The task is to find which of 9 crystals that contain beryllium has a basal-plane Drude plasma energy of 5.384 eV, within 0.100 eV. For this, the basal-plane Drude plasma energy of one candidate after another is calculated with PBEsol, using VASP. The table below gives the volume per atom for each candidate, as obtained in earlier calculations.

| candidate | volume per atom (Å³) |
|---|---|
| Ta2Be (I4/mcm) | 14.466 |
| BeCd5 (R32) | 18.910 |
| HfBe5 (P6/mmm) | 9.992 |
| ZnBe (R-3m) | 10.910 |
| Be5Cd (R32) | 10.247 |
| BeAu2 (I4/mmm) | 13.970 |
| Zn5Be (R32) | 13.062 |
| ZrBe5 (P6/mmm) | 10.236 |
| ScBe5 (P6/mmm) | 10.245 |

The choice of candidates can be guided by earlier results for crystals that contain beryllium. In those, the basal-plane Drude plasma energy was mostly higher when the volume per atom was larger.

1. First, Be5Cd is calculated, and a value of 5.250 eV is found.
2. The value is too low. The next candidate is therefore ZnBe, whose volume per atom of 10.910 Å³ is larger, and 5.399 eV is found for it.

Since the result is close enough to the target, 5.384 eV, this crystal is taken as the answer.